A maximum atomic spin moment of 1.92 μB, within 0.01 μB, was sought for Fe2Ni (CdI2 type) by varying the biaxial strain in the (11-20) plane. All runs were performed with LDA in FLEUR MaX-R8.1. The crystal structures had previously been relaxed with PBEsol. No settings other than -3, -2, -1 and 0 % can be used in the calculations.

At 0 %, the first calculation yielded 2.16 μB. Since the first run, at the outermost setting, gave too high a value, only one direction was left open. Accordingly, -1 % was examined next, and 2.08 μB was obtained. According to a straight line through the two latest results, the target lies at about -3.0 %. At -3 %, the nearest possible setting, 1.92 μB was obtained. The value agrees with the target of 1.92 μB within the tolerance, and the search was therefore stopped after three runs.